**Locating a chosen mean nearest-neighbour distance among crystals of space group P-3m1 that contain nickel**

The search concerns 11 crystals of space group P-3m1 that contain nickel, and the goal is a mean nearest-neighbour distance of 2.5666 Å, within 0.0070 Å. With PBEsol in VASP, the candidates are calculated one at a time.

As a guide, the known mean atomic mass of each candidate is collected in the table that follows.

```
candidate  mean atomic mass (u)
Fe2Ni                        57
Fe8Ni3Cu                     57
Ga2Ni                        66
In2Ni                        96
NiAuSn2                     123
NiCuSb2                      91
Ti2Ni                        51
CoNi5O6                      37
Zn5Cd2Ni5                    70
Al2Ni                        38
NiRu5                        94
```

Among crystals of space group P-3m1 that contain nickel, a higher mean atomic mass has mostly gone together with a larger mean nearest-neighbour distance in earlier results, and the search makes use of this.

A first calculation, for NiRu5, yields a mean nearest-neighbour distance of 2.5836 Å.

Above the target as it is, this result calls for a crystal with a lower mean atomic mass. The choice falls on NiCuSb2, with 91 u, which gives 2.5640 Å.

The crystal sought is therefore this one, found within the tolerance of the target after two runs.